Problem: at which biaxial strain in the (10-10) plane does the phonon-limited electron mobility at 300 K in the strained plane of SiC (wurtzite) reach 791.68 cm²/(V s), to within 50.00 cm²/(V s)? We answer this with PBEsol calculations in Quantum ESPRESSO. Mobilities combine HSE06 bands (VASP) with GGA electron–phonon couplings (Quantum ESPRESSO). Keep in mind that calculations are available only at 0, +1.5, +3 and +4.5 %, so the answer has to be one of these settings.

The first run, at +1.5 %, gives 1699.01 cm²/(V s).

The value is above the target. With only one point we cannot yet tell the direction, so we try 0 %, which gives 1728.61 cm²/(V s).

The last step went the wrong way, so we try +3 %, on the other side. This gives 1537.11 cm²/(V s).

Since the last step helped but did not reach the target, we push on to +4.5 % and get 814.79 cm²/(V s).

This meets the target of 791.68 cm²/(V s) within the tolerance, so no further runs are needed.